The aim is to find the biaxial strain in the (001) plane at which ScVO4 (I4_1/amd) has a band gap of 3.71 eV to within 0.01 eV. Each run is an mBJ calculation in VASP. Before these calculations, the structures were relaxed with HSE06. Runs are restricted to 0, +1, +2 and +3 %, with no intermediate settings possible.

The search begins at 0 %, with a result of 3.63 eV. Too low a value from the first run, made at the outermost setting, leaves one side to search. Running +2 % next yields 3.68 eV. A straight line through the last two results puts the target near +3.2 %. We run the nearest available setting, +3 %, and get 3.71 eV. That matches the target of 3.71 eV within the tolerance, and the search stops here.